## Searching crystals of three elements for a target band gap

This entry identifies which of 10 crystals of three elements has a band gap of 5.0 eV, within 0.1 eV. It calculates the band gap for one candidate at a time with GLLB-SC in GPAW. Before these calculations, a relaxation with HSE06 fixed the crystal structures.

Below, the table shows the mean atomic mass of each candidate, available beforehand.

| candidate | structure | mean atomic mass (u) |
|---|---|---|
| HfTiO4 | I-4m2 | 48 |
| TiSnO4 | I-4m2 | 38 |
| BiVO4 | I4_1/amd | 54 |
| ZnSnO3 | R3c | 46 |
| CaSi2O5 | C2/c | 22 |
| VInO4 | I4_1/a | 38 |
| AlWO4 | C2/m | 46 |
| Y2C3N6 | C2/m | 27 |
| GaAgSe2 | I-42d | 84 |
| ScAl3N4 | Amm2 | 23 |

Among crystals of three elements, a higher mean atomic mass mostly goes with a smaller band gap, according to earlier results. The search uses this to choose candidates. AlWO4 comes first and gives 2.0 eV. That is too low, so the next candidate has a lower mean atomic mass: CaSi2O5, with a mean atomic mass of 22 u. It gives 8.6 eV. Too high. A candidate with a higher mean atomic mass follows, namely TiSnO4 at 38 u, and yields 4.6 eV. Since the value lies below the target, the search picks Y2C3N6, whose mean atomic mass of 27 u is lower. It gives 5.0 eV. With this match, the search concludes after four runs.